For SrTiGeO5 (P2_1/c), the minimum direct gap should reach 2.90 eV, give or take 0.01 eV. The setting varied is the biaxial strain in the (001) plane, and each run uses PBEsol in VASP 6.6.1. Runs are available only at the following settings: -2.4, -1.2, 0, +1.2 and +2.4 %.

A first run at 0 % yields 3.03 eV. Since the result lies above the target and one run says nothing about the trend, a second run is made at +2.4 %. It yields 2.90 eV. This result is close enough to the target of 2.90 eV, and the search stops after two runs.